# Finding the biaxial strain in the (0001) plane that gives TaV2MoCN3 (P3m1) a chosen mean nearest-neighbour distance

What biaxial strain in the (0001) plane gives TaV2MoCN3 (P3m1) a mean nearest-neighbour distance of 2.0872 Å, within 0.0020 Å? r2SCAN calculations in the unnamed plane-wave code provide the answer. Calculations are available only at -2.4, -1.2, 0, +1.2 and +2.4 %.

The first run, at 0 %, gives 2.1102 Å. -2.4 % comes next and gives 2.0859 Å. It was chosen because the value so far is too high and stretching a crystal usually moves its atoms apart.

The target is reached at -2.4 %, where the value is 2.0859 Å. Between the runs, exactly 2.0872 Å corresponds to about -2.27 %.